Question: at which thickness of a film with (010) faces does the work function of HfTiSi2 (P2_1/m) reach 3.95 eV, within 0.02 eV? Answered with PBE calculations in VASP. Runs are limited to 3.7, 5.6, 7.4 and 9.3 Å.

The first run, at 9.3 Å, gives 3.72 eV. The first run used a setting at one end of the available range, and its value came out too low. Only settings on one side remain, so the next run uses 5.6 Å. It gives 3.94 eV. That lies close enough to the target of 3.95 eV, and the search stops here after two runs.